## Density of states near the Fermi level of TaNb (P4/nmm) as a function of biaxial strain in the (001) plane

The task is to determine the biaxial strain in the (001) plane at which the density of states near the Fermi level of TaNb (P4/nmm) reaches 1.48 states/eV per atom, within 0.01 states/eV per atom. This is addressed by calculations with PBEsol in SIESTA. The crystal structures used here had previously been relaxed with PBE. Only the following settings can be evaluated: -3, -2, -1 and 0 %.

At -1 %, the initial run gives 1.45 states/eV per atom.
The result lies below the target. To establish the direction, a second run is carried out at 0 %, which yields 1.47 states/eV per atom.
This satisfies the tolerance, and the search is concluded.